## A scan over the pressure to reach a wanted change in volume per atom for MgO (wurtzite)

Our aim is a change in volume per atom of −8.5 % for MgO (wurtzite), within 0.1 %. The setting to vary is the pressure, and each run is a PBEsol calculation in Quantum ESPRESSO. Runs can be done at 1.5, 3, 4.5 and 6 GPa, but not at any setting in between or beyond.

We start at 6 GPa and get −10.3 %.

The value from the first run, taken at one end of the settings, is too low. Settings on one side are all that is left to try. Next comes 4.5 GPa, giving −9.4 %.

From a straight line through the two latest results, the target should be reached at about 3.0 GPa. Running at 3 GPa, the nearest option, gives −8.5 %.

That is close enough to the target of −8.5 %, so the search ends after three runs.

For reference, here are all the runs in the order they were carried out.

<table>
<tr><th>pressure (GPa)</th><th>change in volume (%)</th></tr>
<tr><td>6</td><td>−10.3</td></tr>
<tr><td>4.5</td><td>−9.4</td></tr>
<tr><td>3</td><td>−8.5</td></tr>
</table>